I search for the pressure that gives Al4NiRhMo2 (R-3m) a lattice parameter a of 4.2345 Å (tolerance 0.0050 Å), calculating with PBE in VASP 6.6.1. The settings available to me are 0, 4, 8 and 12 GPa, and no others.

Run 1, at 8 GPa, gives 4.2604 Å. The value so far is too high. Since pressure usually shortens the lattice parameters, I moved to 12 GPa, which gives 4.2318 Å. That is inside the tolerance, and I need no further runs. By interpolation between runs, I put the exact crossing of 4.2345 Å at about 11.62 GPa.